**On the pressure required for a given mean nearest-neighbour distance of CuPd2Sn (P4/mmm)**

The question considered here is which pressure gives CuPd2Sn (P4/mmm) a mean nearest-neighbour distance of 2.7461 Å, to within 0.0020 Å. It is answered with r2SCAN calculations carried out in the unnamed code. The set of settings at which calculations were possible is limited to 0, 2, 4 and 6 GPa.

At 0 GPa, the initial run yields 2.7682 Å. The search has so far produced a value that is too high. As pressure usually brings the atoms closer together, the next run is made at 4 GPa, which returns 2.7466 Å. This lies within the tolerance around the target of 2.7461 Å, and the search ends after two runs.